The question is which of 15 crystals that contain phosphorus has a band gap within 0.040 eV of 1.076 eV. Calculations with revTPSS in VASP 6.6.1 are made for one candidate after another. The geometries used here come from an earlier relaxation with r2SCAN.

The candidates and their known mean atomic masses are listed below.

| candidate | structure | mean atomic mass (u) |
|---|---|---|
| Al3In2P5 | R3m | 46.5 |
| Ga4In4As3P5 | Amm2 | 69.9 |
| HgP4 | P2_1/c | 64.9 |
| GaInBP3 | Imm2 | 48.0 |
| Y2BeP2S | P-6m2 | 46.8 |
| Hf2Ni8AsP3 | Amm2 | 71.0 |
| B4Sb2PN | R3m | 41.5 |
| Al2In4SbP5 | Cm | 65.8 |
| Ga4Sb2PN | R3m | 70.9 |
| CaHfPd4P4 | C2/m | 76.8 |
| In3AsP2 | Imm2 | 80.2 |
| In4SbP2N | P-4m2 | 82.1 |
| InP | WC type | 72.9 |
| GaPO4 | I-4 | 27.4 |
| Nb4AsP3 | C2 | 67.4 |

Earlier results for crystals that contain phosphorus show that those with a higher mean atomic mass mostly have a smaller band gap. This guides the choice of candidates.

1. The first calculation is for In4SbP2N. It yields a band gap of 0.000 eV.
2. Since the result is too low, Ga4In4As3P5 is chosen next for its lower mean atomic mass of 69.9 u. It yields 0.682 eV.
3. A straight line through the last two results puts the target at a mean atomic mass of about 62.9 u. Of the crystals left, HgP4 comes nearest (64.9 u) and gives 0.725 eV.
4. A result that is too low calls for a lower mean atomic mass. The candidate GaInBP3 has 48.0 u. It yields 0.447 eV.
5. The result for GaInBP3 runs against the expected trend. Thus the mean atomic mass is not the only factor. Being below the target, this calls for a candidate with a lower mean atomic mass. Al3In2P5, at 46.5 u, gives 1.095 eV.

The result meets the target of 1.076 eV within the tolerance. This crystal is the one sought, and the search ends after five runs.